Calculations with PBEsol (unnamed code) were used to establish which share of Mn replaced by Ti brings the volume per atom of Ca2Mn3O8 (C2/m) to 12.1 Å³, with a tolerance of 0.1 Å³. Runs are restricted to 0, 33.3, 66.7 and 100 %.

A value of 11.3 Å³ is obtained in the first run, at 0 %. At the outermost setting the value already fell short of the target, which leaves settings on one side only. Of these, 66.7 % is run next, with a result of 11.8 Å³. A further step in the same direction, to 100 %, gives 12.1 Å³. The result meets the target of 12.1 Å³ within the tolerance, which ends the search.

The table below collects every run from the preceding text, in the order of execution.

```
share replaced (%)	volume per atom (Å³)
0	11.3
66.7	11.8
100	12.1
```